Searching films with (100) faces for a target ionisation energy

The question is which of 11 films with (100) faces has an ionisation energy of 7.90 eV, within 0.10 eV. We calculate the ionisation energy one candidate at a time with TPSS in VASP. We did not relax the structures in this step. That had already been done with r2SCAN. For each candidate, the band gap from earlier calculations is listed below.

| candidate | crystal structure | film | band gap (eV) |
|---|---|---|---|
| HfSnO4(100) | P2_1/m | 11.3 Å | 2.277 |
| GaAlN2(100) | Pca2_1 | 13.6 Å | 2.274 |
| ThSO(100) | P4/nmm | 5.9 Å | 2.562 |
| SiGeO4(100) | Cmmm | 9.2 Å | 2.906 |
| RbO(100) | Immm | 4.2 Å | 1.037 |
| Sn3TeSe2(100) | Immm | 8.7 Å | 0.506 |
| CuBiSeO(100) | P4/nmm | 3.9 Å | 0.470 |
| Mg2SeS(100) | Pmmn | 7.5 Å | 1.860 |
| CsCSN(100) | Pnma | 8.2 Å | 4.381 |
| Cd2TeSe(100) | Pmn2_1 | 8.9 Å | 1.569 |
| CdPb2S3(100) | Immm | 4.0 Å | 2.042 |

Earlier results for films with (100) faces show that a larger band gap mostly goes with a higher ionisation energy. We use that to guide the choice.

The first candidate is Cd2TeSe(100), and its ionisation energy comes out at 5.53 eV.

The result is below target, so a larger band gap is called for. SiGeO4(100) has 2.906 eV and comes out at 7.84 eV.

This crystal fits the requirement, which wraps up the search after two runs.